Selecting from crystals that contain selenium by density

This example searches 11 crystals that contain selenium for a density of 7.18 g/cm³, within 0.20 g/cm³. Using the unnamed code with PBE, we calculate the candidates one by one. The table below gives the known mean atomic mass of each candidate.

| candidate | structure | mean atomic mass (u) |
|---|---|---|
| H2Se | P6/mmm | 27.0 |
| Ge5SnSe6 | P-3m1 | 79.6 |
| Be4Se3 | P-62m | 39.0 |
| In3Se | P-3m1 | 105.9 |
| InBiSe2 | P4/mmm | 120.4 |
| GeSe5 | P-3m1 | 77.9 |
| CdSe | C2 | 95.7 |
| ScIn2Se2 | R-3m | 86.5 |
| NaInSe | P4/mmm | 72.3 |
| MgZn2TeSe2 | P-6m2 | 73.4 |
| YAlSe3 | P4/mmm | 70.6 |

Since earlier results for crystals that contain selenium show that a higher mean atomic mass mostly goes with a higher density, we can use the mean atomic mass to guide the choice. The first candidate is MgZn2TeSe2, with a density of 4.67 g/cm³. As the value falls short of the target, a crystal with a higher mean atomic mass is chosen next. This is InBiSe2, at 120.4 u, and the result is 7.63 g/cm³. Joining the last two results with a straight line points to a mean atomic mass near 113.3 u. The closest remaining candidate is In3Se, at 105.9 u, which yields 6.16 g/cm³. After three runs, it is worth taking stock. The rule behind the search, together with the values computed so far, places the wanted mean atomic mass between 105.9 u and 120.4 u. None of the candidates left to try has a value in that interval, so the search stops at this point. Of the crystals computed, InBiSe2 came closest, at 7.63 g/cm³.